At which biaxial strain in the (10-10) plane does the density of SiGe (P-6m2) reach 3.768 g/cm³, within 0.005 g/cm³? We answer this with CHGNet 0.3.0 calculations in the chgnet package. Only a fixed set of settings can be used. These are 0, +0.8, +1.6 and +2.4 %.

We start at 0 %. The result is 3.796 g/cm³.

The last run gives a value that is too high. The next setting follows from the fact that stretching a crystal usually lowers its density. It is +0.8 %, and it gives 3.766 g/cm³.

That is within the tolerance, so the search stops here.